Which pressure gives Si6GeSn (R3m) a mean nearest-neighbour distance of 2.3943 Å, within 0.0010 Å? Runs with PBE in GPAW are used to find it. Runs are available only at 0, 1, 2 and 3 GPa.

The first run, at 0 GPa, gives 2.4241 Å. The last result was too high. The next setting was chosen on the side indicated by a known effect. That effect is that pressure usually brings the atoms closer together. With 1 GPa, the value is 2.4136 Å.

A linear estimate from the last two runs puts the target near 2.8 GPa. The closest setting is 3 GPa, which gives 2.3943 Å. No further runs are needed. The tolerance is met.